Using PBE+D3(BJ) in CP2K, I looked for the biaxial strain in the (010) plane at which the minimum direct gap of Si2N2O (Cmc2_1) equals 6.125 eV to within 0.030 eV. I could only run the calculations at -3, -1.5, 0, +1.5 and +3 %, so the answer has to come from those settings.

The first calculation, at +3 %, comes out at 5.612 eV.

Because I had started at an extreme setting and fallen short, there was only one direction left to go. I moved to +1.5 % and obtained 5.872 eV.

By a straight line through the last two points, the target should lie around 0.0 %. At 0 %, the nearest setting, the result is 6.135 eV.

That is close enough to the target of 6.125 eV, so the search ends after three runs.